**Shear modulus of Ge (diamond) as a function of share of Ge replaced by C**

Which share of Ge replaced by C gives Ge (diamond) a shear modulus of 48.51 GPa, within 20.00 GPa? Runs with PET-OMAD-S in UPET settle it. The search is limited to 0, 37.5, 50, 87.5 and 100 %, as runs at other settings are not possible.

The first run, at 87.5 %, gives 300.39 GPa.
The result is too high, and a single run cannot tell which way to move. At 100 % it is 471.06 GPa.
Moving the other way, to 50 %, gives 141.72 GPa, after the last step led away from the target.
A straight line through the two latest runs points to about 36 %. The run at 37.5 %, closest to it, gives 87.83 GPa.
Right direction, too short a step. The next run goes on to 0 % and gives 39.44 GPa.
This meets the target of 48.51 GPa within the tolerance, and the search ends after five runs.